This part of the report searches 13 crystals that contain antimony for one with a mean nearest-neighbour distance of 2.798 Å, within 0.020 Å, and the mean nearest-neighbour distance of each candidate is calculated in turn with PBE in VASP.

For each candidate, the mean atomic mass is already known, as shown in the table below.

```
candidate	structure	mean atomic mass (u)
PbSb2O6	R-3m	60.7
Si3Pb3Sb8	Pm	120.0
In8Sb3P5	Pm	89.9
Al2SbAs	R3m	62.7
Ba2Pd4Sb3P	P4mm	109.7
GeSnSb2TeSe4	Cm	97.6
Al3In2Sb4P	R3m	82.9
Ni2SbTe2	P6_3/mmc	98.9
Y2BiSbO7	Imma	56.4
Al2B3Sb5	C2	69.5
GaIn2Sb2As	Cm	103.0
GaSbAsN	Pmm2	70.1
Mn4Sb3As	P-6m2	82.5
```

For crystals that contain antimony, earlier results indicate that a higher mean atomic mass usually goes together with a larger mean nearest-neighbour distance. This helped in deciding which candidate to try. The first calculation was done for Y2BiSbO7, and the result is 2.134 Å. As this is too low, a crystal with a higher mean atomic mass was needed, so Ba2Pd4Sb3P (mean atomic mass of 109.7 u) came next and gave 2.810 Å. That is within the tolerance, which identifies this crystal as the one being searched for.